Among 15 films with (001) faces, one with an ionisation energy of 6.485 eV, within 0.100 eV, is sought. Calculations use PBE in the unnamed plane-wave code, one candidate per run.

The band gap of each candidate is known from earlier calculations and is listed below.

| candidate | crystal structure | film | band gap (eV) |
|---|---|---|---|
| GeO2(001) | rutile | 7.3 Å | 0.49 |
| HfGeO4(001) | I4_1/a | 5.3 Å | 3.23 |
| RbF(001) | rock salt | 8.6 Å | 4.82 |
| RbBH4(001) | F-43m | 17.4 Å | 5.64 |
| Al2O3(001) | C2/m | 16.5 Å | 2.83 |
| CdSb(001) | Pbca | 8.7 Å | 0.70 |
| Zr3HfO8(001) | Immm | 6.9 Å | 3.75 |
| CO2(001) | P4_12_12 | 9.9 Å | 5.57 |
| In2WO6(001) | P4_2/mnm | 9.6 Å | 1.42 |
| SnF2(001) | P4_12_12 | 19.3 Å | 3.36 |
| PdTe2(001) | Pa-3 | 6.7 Å | 0.19 |
| Ca3Sn2Br10(001) | – | 11 Å, Sn at the surface | 2.93 |
| ScAl2InO6(001) | P2_1/c | 10.3 Å | 1.78 |
| HfO2(001) | rutile | 14.6 Å | 3.58 |
| ScInN2(001) | – | 9 Å, In at the surface | 0.38 |

In earlier results for films with (001) faces, the band gap and the ionisation energy mostly rise together. A candidate with a larger band gap is therefore expected to have a higher ionisation energy. Candidate one, In2WO6(001), yields 4.944 eV. HfO2(001) follows, chosen for its larger band gap of 3.58 eV. Result: 5.604 eV. The result is below target. Next is RbF(001), with a larger band gap of 4.82 eV, giving 5.700 eV. The value is too low. RbBH4(001), whose band gap is larger at 5.64 eV, gives 6.550 eV. This is close enough to 6.485 eV. The crystal sought has been found after four runs.